**Screening crystals of two elements by minimum direct gap**

Which of 11 crystals of two elements attains a minimum direct gap of 2.33 eV, within a tolerance of 0.20 eV? Candidates are calculated in turn, at the HSEsol level in VASP 6.6.1. All structures had been relaxed beforehand at the PBEsol level.

The following table lists the known mean atomic mass of all candidates.

| candidate | structure | mean atomic mass (u) |
|---|---|---|
| AlAs | wurtzite | 51 |
| SiO2 | P3_221 | 20 |
| FeF2 | rutile | 31 |
| Y2O3 | P-3m1 | 45 |
| Mg2Ge | antifluorite | 40 |
| SiS2 | I-42d | 31 |
| ZnSe | zinc blende | 72 |
| SiO2 | I-42d | 20 |
| SiO2 | Pa-3 | 20 |
| GeO2 | P3_121 | 35 |
| CeO2 | fluorite | 57 |

Earlier results for crystals of two elements show that those with a higher mean atomic mass mostly have a smaller minimum direct gap, and this guides the choice of candidate. For SiS2, the first crystal calculated, the minimum direct gap is 4.03 eV. Being too high, the result points towards a higher mean atomic mass. The choice falls on Y2O3 (45 u), which gives 6.08 eV. The calculation for Y2O3 runs counter to the rule of thumb and takes the result further from the target. Clearly, the mean atomic mass is not the whole story, and the search continues. To lower the result, a candidate with a higher mean atomic mass is needed, and ZnSe (72 u) is calculated next, giving 2.37 eV. The target of 2.33 eV is matched to within the tolerance, and the search among the crystals stops here.